We search for the biaxial strain in the (001) plane at which the mean nearest-neighbour distance of HfMoSi (Pnma) reaches 2.584 Å within 0.002 Å, computing each run with PBEsol in VASP. We restrict the calculations to the settings 0, +1.5, +3 and +4.5 %, since the setup admits no others.

Starting at +4.5 %, we find 2.613 Å. So far the value is too high. We know that stretching a crystal usually moves its atoms apart. The next run therefore uses +1.5 % and returns 2.584 Å. We accept +1.5 %, which gives 2.584 Å and thus meets the target after two runs.